Which of 13 films that contain germanium has a minimum direct gap of 0.46 eV, within 0.10 eV? To find out, we calculate the minimum direct gap for one candidate after another with PBEsol in VASP. The table below collects the mean nearest-neighbour distance for every candidate, taken from earlier calculations.

```
candidate,crystal structure,film,mean nearest-neighbour distance (Å)
ZrGeO4(010),P2_1/c,9.3 Å,1.8711
CdCu2GeSe4(100),I-42m,5.7 Å,2.3294
HfGeO4(010),P2_1/m,3.9 Å,1.8106
BaGeO3(001),P2_12_12_1,19.3 Å,1.9237
GeO2(001),P4_12_12,9.0 Å,1.7220
MgGeO3(100),C2/m,5.3 Å,1.8617
Li2CdGe2Sn(11-20),R3m,4.5 Å,2.6592
SiGeN2O(001),P2_1,19.2 Å,1.6999
Si2GeSnC2(010),Cm,6.9 Å,1.9675
MgGeAs2(110),I-42d,10.6 Å,2.4498
CaLi2GeO4(100),I-42m,10.3 Å,1.8727
TiGeO4(100),Pmn2_1,8.7 Å,1.8026
GeSnO4(100),Cmmm,9.7 Å,1.9103
```

Since earlier results for films that contain germanium show that those with a larger mean nearest-neighbour distance mostly have a smaller minimum direct gap, we let the mean nearest-neighbour distance guide which candidate comes next. The first candidate is MgGeO3(100), and its minimum direct gap comes out as 1.90 eV. Because the result is too high, we choose CdCu2GeSe4(100) next, whose mean nearest-neighbour distance of 2.3294 Å is larger. Its value is 0.79 eV. Drawing a straight line through the two latest results suggests a mean nearest-neighbour distance of roughly 2.4684 Å. The closest remaining crystal is MgGeAs2(110), at 2.4498 Å, which yields 0.89 eV. For MgGeAs2(110) the result went away from the target despite its mean nearest-neighbour distance, a reminder that the rule of thumb is only rough. The search continues. Because the result is too high, we choose Li2CdGe2Sn(11-20) next, whose mean nearest-neighbour distance of 2.6592 Å is larger. Its value is 0.42 eV. That matches the target of 0.46 eV closely enough, and this crystal is the one the search was after.